# Looking for the strain along [11-20] under uniaxial stress that gives GeBi2Sb2Te7 (P-3m1) the wanted volume per atom

This search looks for the strain along [11-20] under uniaxial stress that brings the volume per atom of GeBi2Sb2Te7 (P-3m1) to 30.961 Å³ (tolerance 0.010 Å³). Calculations use LDA in CP2K. The available settings are limited to -2.25, -1.5, -0.75 and 0 %, and the answer must be sought among these.

First run at -2.25 %: 30.784 Å³.

-0.75 % is the next setting to try, since the current value is too low and stretching a crystal usually gives it more volume. It comes out at 30.959 Å³. That matches 30.961 Å³ within the tolerance. Search finished.